## On locating a prescribed band gap among crystals of space group C2

One of 10 crystals of space group C2 with a band gap of 1.511 eV, within a tolerance of 0.200 eV, is sought. The candidates are calculated in turn with G0W0@PBEsol, using VASP. The geometries had been obtained in advance by relaxation with PBE. For all candidates the mean atomic mass is known in advance. The values are given in the following table.

| candidate | mean atomic mass (u) |
|---|---|
| TiGe2O6 | 32 |
| CdSi2PbO7 | 44 |
| CdSi2SnO7 | 36 |
| Si2SnO6 | 30 |
| LiScBi2O7 | 53 |
| Al4N3F3 | 21 |
| Si2CO6 | 18 |
| LiScAs2O7 | 29 |
| TiSi2O6 | 22 |
| HfSi2O6 | 37 |

For crystals of space group C2, a higher mean atomic mass has mostly been found to go with a smaller band gap in earlier results, and the choice of the next candidate is guided accordingly.

The calculation is first performed for LiScAs2O7, yielding a band gap of 5.880 eV. This result is too high, so a crystal with a higher mean atomic mass is taken next: LiScBi2O7, with a mean atomic mass of 53 u. It gives 1.570 eV. With 1.570 eV, LiScBi2O7 meets the target of 1.511 eV, after two runs.